For SiO2 (P3_221), which biaxial strain in the (0001) plane brings the maximum zone-centre phonon frequency without LO shift to 1142.67 cm⁻¹, within 0.70 cm⁻¹? We calculate it with PBEsol, using VASP 6.6.1. The settings we can actually compute are -2.4, -1.2, 0, +1.2 and +2.4 %, and no others.

We start at 0 % and get 1140.44 cm⁻¹. Too low, and with a single point the direction is unclear. A second run at +1.2 % gives 1144.14 cm⁻¹. Between 0 % and +1.2 %, which are neighbours, the result passes through 1142.67 cm⁻¹. Still, neither run is within the tolerance. We report +1.2 % as the closest, at 1144.14 cm⁻¹. A straight line between the two points gives about +0.7 % for the target.